Which of 14 crystals that contain lithium has a band gap of 2.4 eV, within 0.2 eV? We calculate the band gap one candidate at a time with PBEsol in Quantum ESPRESSO 7.5.

Earlier work has given us the mean nearest-neighbour distance for all candidates, shown in the following table.

```
candidate    structure  mean nearest-neighbour distance (Å)
LiNbS3            P4mm                                 2.33
Li5BiO           F-43m                                 2.13
LiTaS3            Amm2                                 2.29
Li2TaVO6            R3                                 1.86
Li2ZnSnS4        I-42m                                 2.36
LiVS2             C2/m                                 2.41
Na4Li8HgPb3      Pm-3m                                 2.95
Li4Au2SnPb         R3m                                 2.78
NaLi2Hg        Heusler                                 2.95
Li2CdPb          F-43m                                 2.97
NaLi3C2O6         C2/m                                 1.55
K3LiO2           Pn-3m                                 2.64
NaLi2Sb        Heusler                                 2.93
Li4GeO4           Cmcm                                 1.84
```

Earlier results give us a hint for crystals that contain lithium. Those whose mean nearest-neighbour distance is larger mostly have a band gap that is smaller, so we pick candidates with that in mind. First up is Li5BiO. Its band gap is 0.2 eV. That is too low, so the next candidate should have a smaller mean nearest-neighbour distance: NaLi3C2O6, with 1.55 Å. It gives 4.3 eV. A straight line through the last two results puts the target at a mean nearest-neighbour distance of about 1.82 Å. Of the crystals left, Li4GeO4 comes nearest, at 1.84 Å, and gives 4.2 eV. Since the result is above the target, we pick a crystal with a larger mean nearest-neighbour distance, namely Li2TaVO6 (1.86 Å). It gives 2.4 eV. With this result within the tolerance, we have found our crystal after four runs in total.